# The share of Na replaced by Li required for a chosen density in NaBr (rock salt)

Question: at which share of Na replaced by Li does the density of NaBr (rock salt) reach 3.32 g/cm³, within 0.02 g/cm³? We answer it with calculations using PBEsol in VASP 6.6.1. The available settings are 0, 25, 50, 75 and 100 %. There are no runs at any other setting.

The first calculation, at 75 %, yields 3.49 g/cm³.

That is too high, and one run does not tell us which way to go. So a second run at 25 %: it gives 3.32 g/cm³.

That is within the tolerance, so the search stops here.